### Steering MgTe (P6_3/mmc) towards a target lattice parameter c through the pressure

The aim here is to find the pressure at which MgTe (P6_3/mmc) has a lattice parameter c of 6.010 Å, give or take 0.020 Å, using calculations with LDA in VASP. Any answer has to come from a short list, since runs are available at 0, 2, 4, 6 and 8 GPa and nowhere in between.

The opening run is made at 0 GPa and returns 6.071 Å. At this point the value is too high. It is well established that pressure usually shortens the lattice parameters, so 2 GPa is the sensible next step. It gives 5.965 Å. The target of 6.010 Å falls in the gap between two neighbouring settings, 0 GPa and 2 GPa, and neither result is within the tolerance. The search therefore stops with 2 GPa as the closest, at 5.965 Å. Drawing a straight line between the two results suggests the target would be met at about 1.2 GPa.